We search 9 films that contain gallium for an electron affinity of 5.050 eV within 0.070 eV, calculating each candidate separately with PBE in VASP 6.6.1. A prior relaxation with PBEsol provides the crystal structures for these calculations.

Earlier calculations supply these values of the band gap for the candidates:

| candidate | crystal structure | film | band gap (eV) |
|---|---|---|---|
| GaInS3(11-20) | R3c | 12.7 Å | 1.466 |
| Al2Ga3P4N(11-20) | R3m | 7.5 Å | 1.520 |
| GaAlAs2(11-20) | R3m | 10.0 Å | 0.754 |
| GaAl3N4(010) | Cm | 7.8 Å | 2.455 |
| Al2GaAs3(11-20) | P3m1 | 10.0 Å | 0.732 |
| ScAlGaN3(11-20) | P3m1 | 9.7 Å | 1.944 |
| GaIn3N4(10-10) | – | 12 Å, Ga at the surface | 0.361 |
| LiGaO2(11-20) | R-3m | 5.8 Å | 2.559 |
| Ga3Sb2As(11-20) | P3m1 | 8.5 Å | 0.675 |

Among films that contain gallium, a larger band gap mostly goes with a smaller electron affinity, according to earlier results. The search uses this to pick candidates.

1. For LiGaO2(11-20), the first candidate, the calculation yields 3.448 eV.
2. Since the value is too low, we move to a smaller band gap and calculate GaAlAs2(11-20) (0.754 eV), which yields 4.365 eV.
3. Too low, so we choose GaIn3N4(10-10), whose band gap is smaller at 0.361 eV. Its result is 5.024 eV.

This crystal reaches the target of 5.050 eV within the tolerance, and the search stops.